# A survey of crystals of space group C2 in search of a wanted minimum direct gap

We want to find, among 12 crystals of space group C2, one whose minimum direct gap is 7.51 eV to within 0.20 eV. Each candidate is calculated in turn with PBE0@PBE in GPAW. The crystal structures had been relaxed beforehand with PBEsol. For each candidate, the mean atomic mass is known in advance, as listed here.

<table>
<tr><th>candidate</th><th>mean atomic mass (u)</th></tr>
<tr><td>Si3SnO8</td><td>27.58</td></tr>
<tr><td>Si2GeO6</td><td>24.98</td></tr>
<tr><td>Zr2HfO6</td><td>50.77</td></tr>
<tr><td>AgAsO2</td><td>53.70</td></tr>
<tr><td>Si2CO6</td><td>18.24</td></tr>
<tr><td>LuYSi2O7</td><td>39.28</td></tr>
<tr><td>AlB2BiO6</td><td>35.36</td></tr>
<tr><td>Na4SiCS6</td><td>27.03</td></tr>
<tr><td>KLiTa2O6</td><td>50.39</td></tr>
<tr><td>CdHg2S3</td><td>101.63</td></tr>
<tr><td>Al2In5N7</td><td>51.87</td></tr>
<tr><td>K2Hg3Ge2S8</td><td>72.11</td></tr>
</table>

Earlier results for crystals of space group C2 show that those with a higher mean atomic mass mostly have a smaller minimum direct gap. This guides the choice of the next candidate.

Starting with KLiTa2O6, we obtain 6.99 eV. The value lies below the target, so the next candidate should have a lower mean atomic mass. We choose AlB2BiO6 (35.36 u) and obtain 6.69 eV. Contrary to the rule of thumb, AlB2BiO6 takes us further from the target. The mean atomic mass alone does not decide the outcome. Being below the target, this points to a lower mean atomic mass, so we try Na4SiCS6 at 27.03 u. It yields 3.52 eV. With Na4SiCS6 the result moved away from the target, so the mean atomic mass does not account for everything. Since the result is too low, we move to Si2CO6, whose mean atomic mass of 18.24 u is lower. Its result is 9.20 eV. A linear estimate from the last two results suggests a mean atomic mass near 20.86 u. The closest remaining candidate is Si2GeO6, at 24.98 u, which yields 7.65 eV. That settles the search: this crystal is the one that was looked for.